**How the share of Te replaced by S sets the lattice parameter c of Bi2Te2Se (P2/m)**

Our aim is a lattice parameter c of 9.8291 Å for Bi2Te2Se (P2/m), within 0.0400 Å, by choosing the share of Te replaced by S. We find the right setting through MACE-MPA-0+D3(BJ) calculations done with MACE. Only the following settings can be computed: 0, 25, 50, 75 and 100 %.

The first run, at 100 %, gives 9.5883 Å. Since the first run sat at an extreme setting and gave too low a value, only one direction is left to search. The next run used 50 %. It gave 10.0865 Å.

Fitting a straight line to the last two points, we expect the target at roughly 76 %. The closest available choice, 75 %, yields 9.8061 Å. The result is within the tolerance of the target value, so no further runs are needed. In total the search took three runs.